A survey of films with (11-20) faces that contain tin for a chosen ionisation energy

To find which of 9 films with (11-20) faces that contain tin reaches an ionisation energy of 5.068 eV within 0.030 eV, the candidates are calculated one after another with Quantum ESPRESSO at the PBE level. The table below lists the band gap of each candidate, taken from earlier calculations.

| candidate | crystal structure | film | band gap (eV) |
|---|---|---|---|
| Si2Ge3Sn(11-20) | P3m1 | 8.2 Å, H-capped | 1.08 |
| HgSnPN(11-20) | P3m1 | 7.9 Å | 0.64 |
| Ge3Sn(11-20) | R3m | 4.2 Å, H-capped | 1.53 |
| SnPbO2(11-20) | R3m | 7.6 Å | 1.40 |
| Si3Sn(11-20) | P3m1 | 4.1 Å, H-capped | 2.64 |
| Si2GeSn(11-20) | P3m1 | 6.2 Å, H-capped | 1.98 |
| SiGe2Sn(11-20) | P3m1 | 4.2 Å, H-capped | 2.38 |
| ZnSnAs2(11-20) | P3m1 | 4.2 Å | 1.33 |
| SnPb4Se5(11-20) | R-3m | 4.4 Å | 1.39 |

Among films with (11-20) faces that contain tin, earlier results indicate that a larger band gap mostly goes together with a higher ionisation energy, which served as a guide in selecting the next candidate. The search starts with Si2Ge3Sn(11-20), for which the calculation gives 4.588 eV. Too low a result leads next to Si2GeSn(11-20), whose band gap of 1.98 eV is larger, and the calculation gives 5.089 eV. As this result meets the target within the tolerance, this crystal is the one being looked for, and the search was complete after two runs.